Aim: find which of 12 crystals of two elements has a maximum zone-centre phonon frequency without LO shift of 574.2 cm⁻¹, within 20.0 cm⁻¹. The maximum zone-centre phonon frequency without LO shift is calculated with LDA in VASP 6.6.1, one candidate at a time.

Known values of mean nearest-neighbour distance from earlier calculations are given in the table for each candidate.

```
candidate,structure,mean nearest-neighbour distance (Å)
Lu2O3,P-3m1,2.174
Ti3Hg,Cu3Au type,2.854
Ga2O3,P-3m1,1.930
TiRe,Cmmm,2.607
BaS,P6_3/mmc,3.036
CuMo,P4/mmm,2.544
WGe2,I4/mmm,2.665
TlS,I4/mcm,2.728
SnO2,P4_2/nmc,2.026
SnO2,rutile,2.047
CdS,zinc blende,2.500
NbW2,I4/mmm,2.730
```

Earlier results for crystals of two elements show a trend. Those with a larger mean nearest-neighbour distance mostly have a lower maximum zone-centre phonon frequency without LO shift. This guides the choice of candidates.

1. The search starts with SnO2 (P4_2/nmc). Result: 719.9 cm⁻¹.
2. The result is too high. Next is a crystal with a larger mean nearest-neighbour distance: Lu2O3, with 2.174 Å. It gives 565.3 cm⁻¹.

This crystal meets the target. The search is complete.